### Screening point defects in crystals that contain aluminium for a wanted substitution energy

Among 9 point defects in crystals that contain aluminium, one with a substitution energy of 1.880 eV (tolerance 0.200 eV) is sought. Each candidate is calculated in turn with PET-OMat-S in UPET 0.3.1. Each candidate's change in volume per atom, taken from earlier calculations, is listed below.

```
candidate    crystal structure                      defect  change in volume (%)
Al7GaN8                   Cmmm  Pb-doped, cell of 32 atoms                   5.4
Zr2AlRh4Pb                R-3m  Nb-doped, cell of 32 atoms                  -0.3
AlPt3                   I4/mcm  Au-doped, cell of 32 atoms                   0.5
TiAl                     P-3m1  Nb-doped, cell of 36 atoms                   0.2
AlFe3                    Fm-3m  Ge-doped, cell of 32 atoms                  -0.3
AlInHgSe2S2                 C2  Ga-doped, cell of 35 atoms                  -1.5
ScAlO3                     R3c  Sn-doped, cell of 40 atoms                   3.2
AlIn2N3                   P3m1  Pb-doped, cell of 36 atoms                   3.1
Sc5AlN6                   C2/m  Hf-doped, cell of 36 atoms                   0.2
```

Among point defects in crystals that contain aluminium, a larger change in volume per atom has mostly gone with a higher substitution energy in earlier results, and the choice follows this.

1. For Sn-doped ScAlO3, tried first, the substitution energy comes out at 5.097 eV.
2. Too high. Next is Au-doped AlPt3, whose change in volume per atom is smaller (0.5 %). Result: 0.549 eV.
3. Too low, hence Pb-doped AlIn2N3, with change in volume per atom 3.1 %, which is larger. It gives 3.756 eV.

No remaining candidate lies in the required change in volume per atom window of 0.5 % to 3.1 %, which follows from the results and the rule that guided the search. The search therefore stops here, after three runs. Closest was Au-doped AlPt3, at 0.549 eV.